Here is our question. Which of 8 crystals that contain manganese has a density of 9.31 g/cm³, within 0.20 g/cm³? We calculate the density for one candidate at a time, using PBEsol in VASP 6.6.1. We already know the mean atomic mass of each candidate. They are shown in the table below.

```
candidate            mean atomic mass (u)
BaMnF6 (R-3m)                          38
TaMn2 (P6_3/mmc)                       97
Mn2ZnAl (P4/mmm)                       51
Nb2MnFe (P4/mmm)                       74
MnFe2Ni3 (Pmmm)                        57
MnBiO3 (P4mm)                          62
Mn2Fe2Co3Pt7 (P4mm)                   126
MnGaCo2 (Heusler)                      61
```

Here is a useful pattern from earlier results. Among crystals that contain manganese, the density is mostly higher when the mean atomic mass is higher. This guides the search.

The search starts at BaMnF6. There the density is 4.70 g/cm³. This falls short of the target. Next we look for a higher mean atomic mass. We take Nb2MnFe, whose mean atomic mass is 74 u. It yields 8.89 g/cm³. The result is below what we want. We turn to TaMn2, which has a higher mean atomic mass of 97 u. Its calculation gives 12.70 g/cm³. After three runs, the search has not found the crystal it was looking for. The search rule and the results so far both point to a mean atomic mass between 74 u and 97 u. We checked the remaining candidates against this range. None of them falls inside it. For comparison, the closest result was 8.89 g/cm³, for Nb2MnFe.